A search among crystals of space group C2/m for a given band gap

The question is which of 13 crystals of space group C2/m has a band gap of 6.7 eV, within 0.2 eV. The band gap is calculated with r2SCAN in VASP, one candidate at a time. The following table gives, for each candidate, the mean nearest-neighbour distance obtained in earlier calculations.

```
candidate	mean nearest-neighbour distance (Å)
Li2VMoO4	2.030
Ta2Nb3VC6	2.184
VGaO4	1.780
YSc2In2N5	2.276
Ca2Mn3O8	1.942
AlGaCu2O4	1.881
TaNb3C4	2.231
CaAsP2	2.422
KHgS	2.848
SiO2	1.769
Ti3O5	1.941
Ca2ScRuO6	2.038
NbGaO4	1.885
```

In crystals of space group C2/m, as earlier results show, the band gap mostly falls as the mean nearest-neighbour distance rises, being smaller where the mean nearest-neighbour distance is larger, and the choice follows this.

The search starts with VGaO4, which gives 2.5 eV. This result is too low, so a crystal with a smaller mean nearest-neighbour distance is taken next: SiO2, with a mean nearest-neighbour distance of 1.769 Å. It gives 6.8 eV. The result meets the target of 6.7 eV within the tolerance, so this is the crystal sought.